We want the biaxial strain in the (0001) plane at which PdS (NiAs type) has a mean nearest-neighbour distance of 2.482 Å. A deviation of up to 0.002 Å is acceptable. The calculations use LDA in Quantum ESPRESSO. Runs are available only at -2, -1, 0, +1 and +2 %.

The search starts at 0 %, which gives 2.491 Å. So far the value is too high. We know that stretching a crystal usually moves its atoms apart. The search therefore moves to -2 %. The result is 2.476 Å.

By a linear estimate, the target lies at about -1.2 %. The nearest setting available is -1 %, which yields 2.483 Å. This falls within the tolerance. No further runs are needed.